A target band gap among films with (100) faces that contain arsenic

This section searches 13 films with (100) faces that contain arsenic for a band gap of 0.60 eV, with a tolerance of 0.07 eV. Each candidate is calculated in turn with PBEsol using VASP 6.6.1. The table below lists the mean nearest-neighbour distance of every candidate, taken from earlier calculations.

```
candidate         crystal structure    film  mean nearest-neighbour distance (Å)
NbSiAs(100)                  P4/nmm   3.5 Å                                2.505
CsZr2As2(100)                I4/mmm   6.8 Å                                2.857
Ga3In2SbAs4(100)              I-4m2   4.2 Å                                2.479
Ga2AsP(100)                  Pmn2_1   3.9 Å                                2.323
Al2InAsP2(100)                 Imm2   6.0 Å                                2.394
BAsO4(100)                      I-4   4.5 Å                                1.489
Ga5As3P2(100)                  Imm2   5.9 Å                                2.376
NiAs2(100)                     Pnnm   9.5 Å                                2.280
MoAs2(100)                     C2/m   7.9 Å                                2.550
In5As4P(100)                  I-4m2   6.4 Å                                2.605
AlGa2Sb2As(100)               I-4m2  10.7 Å                                2.730
Al5As4P(100)                    I-4   4.5 Å                                2.400
TaAs2(100)                     C2/m  12.2 Å                                2.605
```

Among films with (100) faces that contain arsenic, a larger mean nearest-neighbour distance mostly goes with a smaller value of band gap, according to earlier results. The search makes use of this.

The first candidate is BAsO4(100), with a band gap of 2.74 eV. Because the result is too high, Ga2AsP(100) is calculated next. Its mean nearest-neighbour distance of 2.323 Å is larger, and it yields 1.63 eV. Too high a value calls for a larger mean nearest-neighbour distance, so AlGa2Sb2As(100) (2.730 Å) follows. It gives 0.00 eV. Because the result is too low, Ga3In2SbAs4(100) is calculated next. Its mean nearest-neighbour distance of 2.479 Å is smaller, and it yields 0.59 eV. The target of 0.60 eV is met by Ga3In2SbAs4(100) at 0.59 eV. In total, four runs were needed.